## Finding the strain along [010] under uniaxial stress that gives NiCu (C2/m) a target mean nearest-neighbour distance

This workflow looks for the strain along [010] under uniaxial stress that brings the mean nearest-neighbour distance of NiCu (C2/m) to 2.4175 Å, with a tolerance of 0.0002 Å. The calculations use LDA in VASP. Runs are available only at the following settings: -2.4, -1.2, 0, +1.2 and +2.4 %.

The search starts at 0 %, where the result is 2.4168 Å. A result that is too low can be corrected with a known relation, namely that stretching a crystal usually moves its atoms apart. Following it, the search continues at +2.4 %, which gives 2.4182 Å. A linear estimate from the last two results places the target near +1.2 %. The next run is therefore at +1.2 %, the closest setting available, and it gives 2.4174 Å. That is close enough to the target of 2.4175 Å, and the search stops after three runs.

For reference, the following table gives each run in sequence, as it was performed.

```
strain (%)  mean nearest-neighbour distance (Å)
0                                        2.4168
2.4                                      2.4182
1.2                                      2.4174
```